The question addressed here is what pressure gives Hg3S2Cl2 (I2_13) a band gap of 1.982 eV, to within 0.004 eV. Each step is a calculation with PBE, carried out in the unnamed code. The available settings are limited to 0, 1, 2 and 4 GPa.

The search begins at 0 GPa, which yields 1.946 eV.

An undershoot at the very first run, which used the outermost setting, leaves a single direction open. Moving one step in that direction, to 1 GPa, gives 1.980 eV. This meets the target within the tolerance, and the search finished after two runs.